The aim is to find the thickness of a film with (010) faces at which ScAlN2 (Pmmn) has a band gap of 1.42 eV (tolerance 0.02 eV). Calculations were run with PBEsol in VASP 6.6.1. The available settings are limited to 4.4, 6.5, 8.7 and 10.9 Å.

Starting at 6.5 Å, the value obtained is 1.14 eV. Being too low, the first result leaves the direction open. A second run at 8.7 Å returns 1.02 eV. The last step went the wrong way, so the next run is at 4.4 Å, on the other side. It gives 1.42 eV. The result falls within the tolerance, which completes the search.